## Pressure needed for a chosen band gap in K3Sb (Fm-3m)

This search uses LDA in Quantum ESPRESSO to find out at which pressure the band gap of K3Sb (Fm-3m) comes to 1.212 eV, within 0.030 eV. Runs can be done only at 0, 1, 2, 3 and 4 GPa, and at no other settings.

We start at 0 GPa, which gives 0.960 eV.

Run one used an extreme setting, and its value was too low. That leaves settings on one side only, and 2 GPa comes next, giving 1.309 eV.

Using a straight line through the two latest runs, the estimate is about 1.4 GPa. The nearest setting available is 1 GPa. Result: 1.145 eV.

Between 1 GPa and 2 GPa, two adjacent settings, the result passes 1.212 eV, yet neither one lands within tolerance. The nearest is 1 GPa, giving 1.145 eV. A linear estimate places the crossing near 1.4 GPa.